Calculations with PW91 in SIESTA 5.4.2 are carried out at several settings of pressure in order to determine where the density of Mo2SiGe3 (Pm) reaches 7.854 g/cm³, within 0.030 g/cm³. Calculations are available only at the following settings: 0, 5, 10 and 15 GPa.

The first run, at 0 GPa, gives 7.644 g/cm³. The present value is too low. As pressure raises the density, the appropriate next setting is 10 GPa. The calculation at this setting gives 8.079 g/cm³. A linear estimate based on the last two results places the target near 4.8 GPa. The run is made at the closest available setting, 5 GPa, and yields 7.874 g/cm³. The result matches the target within the tolerance, and the workflow stops after three runs.